One at a time, 10 crystals that contain oxygen are calculated with PBE in VASP until one shows a minimum direct gap of 1.368 eV, within 0.060 eV. Values of the formation energy for all candidates are available from earlier calculations and appear below.

```
candidate         formation energy (eV/atom)
ZrTi3O8 (P3m1)                         -3.09
Hf3GeO8 (P2/m)                         -3.01
LuScTa2O8 (Cm)                         -3.19
NbAsO5 (Cc)                            -1.82
CaMgO2 (Ama2)                          -2.68
La3ScO6 (Cm)                           -3.42
La2TeO2 (I4/mmm)                       -3.04
NaAgO (I4/mmm)                         -0.84
NbPO5 (P4/nmm)                         -2.51
Hf3SnO8 (C2/m)                         -3.06
```

Since earlier results for crystals that contain oxygen show a higher formation energy mostly going with a smaller minimum direct gap, the candidates are chosen accordingly.

First comes ZrTi3O8, with a minimum direct gap of 3.381 eV.

Too high a result calls for a higher formation energy, and NaAgO, with -0.84 eV/atom, gives 1.394 eV.

The crystal thus meets the target within the tolerance, and the search ended.